## Finding a crystal with a chosen shear modulus among crystals that contain yttrium

We search 16 crystals that contain yttrium for a shear modulus of 106 GPa, allowing 4 GPa either way. One candidate at a time, the shear modulus is calculated with PET-OMat-S in UPET.

From earlier calculations, we already know the formation energy of each candidate. The table below lists these values.

```
candidate          formation energy (eV/atom)
YScAlGaN4 (Pm)                         -1.233
YAlN2 (R3m)                            -1.220
YSn3 (Cu3Au type)                      -0.446
Th3YP8 (Pm)                            -1.061
Y3Sc3GaN7 (R3m)                        -1.555
Na3SrYSe4 (P-43m)                      -1.279
YAlN2 (P-6m2)                          -1.123
YAl8Au4 (I4/mmm)                       -0.368
YInN2 (P3m1)                           -0.766
Y3In2N5 (R-3m)                         -0.974
GdYN2 (P4/mmm)                         -1.714
YNbCS (R3m)                            -0.986
Y2ScInN4 (R3m)                         -1.293
Y4Sc2InBN8 (Pm)                        -1.344
YSc2InN4 (Pmmm)                        -1.305
YVAs4 (Pmn2_1)                         -0.516
```

Earlier results for crystals that contain yttrium show that those with a higher formation energy mostly have a lower shear modulus. We use this to guide the choice among the candidates.

The search opens with YSn3, whose calculated shear modulus is 16 GPa. Too low. The next candidate should have a lower formation energy, so we pick Y3Sc3GaN7, with -1.555 eV/atom, and get 92 GPa. We are too low, which points to a crystal with a lower formation energy. With -1.714 eV/atom, GdYN2 fits, and it gives 110 GPa. With that, this crystal meets the target of 106 GPa, and no further candidates need checking.